The aim is to find, among 14 crystals that contain hafnium, one with a formation energy of -0.75 eV/atom to within 0.10 eV/atom. I compute the formation energy for one candidate at a time using PBE in VASP 6.6.1.

The table gives the volume per atom of every candidate, as obtained in earlier calculations.

```
candidate	volume per atom (Å³)
Mg4HfSi2SnN8 (P1)	12.37
BaSrHfTaO6 (F-43m)	14.08
Hf2Si3Ge5 (R3m)	24.34
HfTi2SnS8 (C2/m)	22.09
ZrHfN2 (Cm)	11.90
HfW2Si6 (C2/m)	14.55
Hf6TaC7 (R-3m)	12.33
HfAlFe2Sb (I4mm)	17.02
Zr4HfO10 (I4/m)	11.11
HfCoNiSi2 (F222)	13.49
ZrHfTi2O8 (C2/m)	11.77
Sr3HfTi2O9 (P-3m1)	12.86
HfTa (R-3m)	19.98
ZrHfRe2Si2 (Pm)	16.02
```

Earlier results for crystals that contain hafnium show that those with a larger volume per atom mostly have a higher formation energy. I use this trend to guide the choice of the next candidate.

A first calculation for HfTa yields 0.17 eV/atom. The result exceeds the target. I therefore choose HfAlFe2Sb, whose volume per atom is smaller at 17.02 Å³, and obtain -0.07 eV/atom. The value lies above the target, so I select HfW2Si6, with a smaller volume per atom of 14.55 Å³. I find -0.34 eV/atom. Too high. A crystal with a smaller volume per atom comes next, namely HfCoNiSi2 at 13.49 Å³, which gives -0.74 eV/atom. The value agrees with -0.75 eV/atom within the tolerance, so this crystal is the answer to the search.